Which of 11 crystals of space group Pm that contain silicon has a volume per atom of 15.241 Å³, within 0.200 Å³? The volume per atom is calculated for one candidate at a time, with PET-OMAD-S in UPET. Each candidate's mean atomic mass is known in advance. It is given below.

| candidate | mean atomic mass (u) |
|---|---|
| ZrNbPd2Si4 | 63.7 |
| Ta5Pt3Si8 | 107.2 |
| Si5GeN8 | 23.2 |
| TiPtSi2 | 74.8 |
| Pt4SiGe3 | 128.3 |
| Si3GeSn2N8 | 36.2 |
| ZrHf2TiSi4 | 76.1 |
| TiNbMo2Si8 | 46.4 |
| ZrHfSiGe | 92.6 |
| HfSi2N4 | 41.5 |
| HfTi2MoSi8 | 49.6 |

We choose by mean atomic mass. For crystals of space group Pm that contain silicon, a higher mean atomic mass has mostly gone with a larger volume per atom.

The first candidate is HfTi2MoSi8. Its volume per atom comes out as 14.344 Å³. The result is below the target. We pick a crystal with a higher mean atomic mass. This is ZrNbPd2Si4, at 63.7 u. It gives 15.347 Å³. This is the crystal we were looking for.